Among 10 crystals that contain titanium, I searched for one with a refractive index at 589 nm with excitons within 0.030 of 1.798, calculating the candidates one at a time with G0W0+BSE in VASP. Before the calculations, the crystal structures had been relaxed with HSE06. Earlier calculations give the energy of the first bright exciton of all candidates, as listed below.

| candidate | structure | first bright exciton (eV) |
|---|---|---|
| Zr3TiO8 | I-42m | 4.96 |
| Ti3SiO8 | P3m1 | 5.50 |
| Ca2Ti2SO5 | Fmm2 | 4.16 |
| TiSi3O8 | P3m1 | 5.53 |
| Li8TiSnO8 | Amm2 | 4.77 |
| TiSiO4 | F-43m | 5.74 |
| TiSiO4 | P6_3mc | 5.86 |
| PbTiO3 | P4mm | 4.67 |
| TiO2 | Pnma | 3.69 |
| TiO2 | P6_3/mmc | 5.33 |

I relied on a trend seen in earlier results for crystals that contain titanium: where the energy of the first bright exciton is higher, the refractive index at 589 nm with excitons mostly falls.

The first candidate is TiSi3O8, and its refractive index at 589 nm with excitons comes out as 1.538. Since the result is too low, the next candidate has a lower energy of the first bright exciton. I chose Zr3TiO8 (4.96 eV), which gives 2.310. A straight line through the last two results puts the target at an energy of the first bright exciton of about 5.34 eV. Of the remaining candidates, TiO2 (P6_3/mmc) comes closest (5.33 eV), and it gives 1.788. So this is the crystal that the search was meant to find, reached after three runs.